Here we have 14 crystals of four elements, and we want the one whose effective hole mass is 0.5 mₑ, give or take 0.1 mₑ. The effective hole mass of each candidate gets calculated with r2SCAN in VASP, one after the other. For the structures, we used ones already relaxed with PBE, a separate method from the one used here.

We can write down the band gap for each candidate, since earlier calculations already give it:

\begin{tabular}{lrr}
\hline
candidate & structure & band gap (eV) \\
\hline
Sn2Pb3SeS4 & Cm & 0.300 \\
GaInBN3 & P3m1 & 1.041 \\
Li3LaSeC & P3m1 & 1.981 \\
InGaZnO4 & R3m & 1.557 \\
HfZn2SnO6 & R3 & 3.096 \\
ZrHfGe2O8 & I-4m2 & 4.612 \\
ZrTiGe2O6 & P4mm & 1.942 \\
SiGe3Pb4C8 & I-4m2 & 0.632 \\
AlBiTeO2 & I4mm & 0.337 \\
Sc2AsPO8 & I-4m2 & 4.422 \\
VBi2SbO8 & P-1 & 1.366 \\
Sc8AlGaN10 & R-3m & 0.636 \\
Zn4HgTeSe4 & Imm2 & 0.802 \\
TiSi2SnO8 & Pmmm & 2.009 \\
\hline
\end{tabular}

Here is what guides the choice: among crystals of four elements, a larger band gap mostly goes with a larger effective hole mass, going by earlier results.

Our first calculation is for VBi2SbO8, which comes to 2.4 mₑ.

The result exceeds the target, and the search turns to a smaller band gap. The choice is Sn2Pb3SeS4, at 0.300 eV, which yields 0.1 mₑ.

Taking a straight line through the last two results, the target lands at a band gap near 0.485 eV, so we try SiGe3Pb4C8, at 0.632 eV, and get 0.2 mₑ.

Below the target. Next is GaInBN3, whose band gap is larger at 1.041 eV, giving 0.5 mₑ.

So the search is over, since this crystal is the one being looked for.